Goal: find the biaxial strain in the (100) plane that brings the mean nearest-neighbour distance of Hf2Ge (I4/mcm) to 2.7568 Å within 0.0030 Å, using PBEsol calculations in VASP. Runs are available only at -1.5, 0, +1.5 and +3 %.

The first run, at 0 %, gives 2.7412 Å. The value so far is too low. Since stretching a crystal usually moves its atoms apart, I moved to +3 %, which gave 2.7751 Å. From the last two runs, a linear estimate points to about +1.4 %, so I chose +1.5 % as the nearest available setting. It gives 2.7580 Å. This value is acceptable, and I stopped the search.